Crystals that contain germanium screened by net spin moment per atom

The aim was to find which of 10 crystals that contain germanium had a net spin moment per atom of 0.87 μB, within 0.04 μB. The net spin moment per atom was calculated for one candidate at a time with PBE in CP2K. Relaxed structures were taken from prior PBEsol calculations.

Earlier calculations had already given the density of states near the Fermi level for every candidate, as shown in the following table.

| candidate | DOS within 0.2 eV of the Fermi level (states/eV per atom) |
|---|---|
| MnFeCoGe (F-43m) | 0.6 |
| CoMoGe (P-62m) | 0.9 |
| Ti2VCo2Ge (P-6m2) | 1.4 |
| MnNi2Ge (Heusler) | 0.6 |
| CoRuSiGe (Pmn2_1) | 0.5 |
| Ru4SiGe (P-6m2) | 1.2 |
| MnGe (P2_13) | 0.4 |
| Nb3Co3SiGe2 (P-62m) | 0.7 |
| MnCo2Ge (Heusler) | 0.3 |
| TaRuGe2 (Heusler) | 1.6 |

Candidates were chosen using a trend seen in earlier results for crystals that contain germanium, where a higher density of states near the Fermi level mostly came with a smaller net spin moment per atom.

1. CoRuSiGe was taken as the first candidate. Its net spin moment per atom was 0.14 μB.
2. Since the value was too low, MnCo2Ge was calculated next, as its density of states near the Fermi level of 0.3 states/eV per atom was lower. The result was 1.25 μB.
3. From the last two results, a straight line pointed to a density of states near the Fermi level of about 0.4 states/eV per atom. The remaining crystal closest to this was MnGe, with 0.4 states/eV per atom. Its result was 1.00 μB.

The search ended without a match. Based on the results obtained and the rule that guided the search, the wanted crystal was expected to have a density of states near the Fermi level between 0.4 states/eV per atom and 0.5 states/eV per atom, but none of the untried candidates fell in that range. The closest result was that of MnGe, at 1.00 μB.